Task: tune the pressure until Ni5Ge3 (C2/c) has a mean nearest-neighbour distance of 2.3048 Å, within 0.0030 Å. All runs are PBEsol in VASP 6.6.1. The available settings are limited to 0, 5, 10, 15 and 20 GPa, and the answer must be sought among these.

At 0 GPa the first run comes out at 2.3594 Å.

The value so far is too high. Since pressure usually brings the atoms closer together, the next run uses 5 GPa, which gives 2.3438 Å.

That moved toward the target but fell short, so a run further on at 10 GPa gives 2.3299 Å.

Going by a linear estimate, about 19.0 GPa. The nearest setting is 20 GPa, giving 2.3057 Å.

That is within the tolerance, so the search stops here after four runs.

All runs so far, in the order we ran them:

```
pressure (GPa),mean nearest-neighbour distance (Å)
0,2.3594
5,2.3438
10,2.3299
20,2.3057
```